The candidates are 8 crystals of space group P2_13, and the target is a minimum optical phonon frequency of 96.82 cm⁻¹, within 3.00 cm⁻¹. Calculations with LDA in VASP treat them one at a time. Each candidate comes with a known mean atomic mass, listed here.

```
candidate  mean atomic mass (u)
CoGe                       65.8
OsGe                      131.4
OsPb                      198.7
RuSi                       64.6
OsSi                      109.2
FeSi                       42.0
RuGe                       86.8
AlRu                       64.0
```

Among crystals of space group P2_13, a higher mean atomic mass mostly goes with a lower minimum optical phonon frequency, according to earlier results. The search uses this trend to pick the next candidate.

For AlRu, the first candidate, the result is 119.88 cm⁻¹. The value is too high, which points to a higher mean atomic mass. The next candidate, RuGe at 86.8 u, gives 118.96 cm⁻¹. A value that is too high calls for a higher mean atomic mass, so OsSi, whose mean atomic mass is 109.2 u, is calculated next, giving 121.00 cm⁻¹. With OsSi, the result moved the wrong way, a sign that the mean atomic mass does not determine everything. The search proceeds nonetheless. The next candidate, OsGe, has a higher mean atomic mass of 131.4 u, chosen because the last result was too high. Its result is 95.20 cm⁻¹. This crystal meets the target of 96.82 cm⁻¹, so the search ends after four runs.